Which biaxial strain in the (100) plane gives Ba3Al2Si2 (Immm) a density of 3.962 g/cm³, to within 0.020 g/cm³? PBEsol runs in GPAW 26.7.0 settle this. Runs are possible only at the following settings: -3, -1.5, 0, +1.5 and +3 %.

At 0 % the first run gives 4.068 g/cm³. So far the value is too high, and stretching a crystal usually lowers its density. Hence the next run uses +3 %. Result: 3.874 g/cm³. A straight line through the last two runs reaches the target at about +1.6 %. The nearest available setting is +1.5 %, which gives 3.970 g/cm³. At +1.5 % the value is 3.970 g/cm³, which meets the target of 3.962 g/cm³. The search took three runs.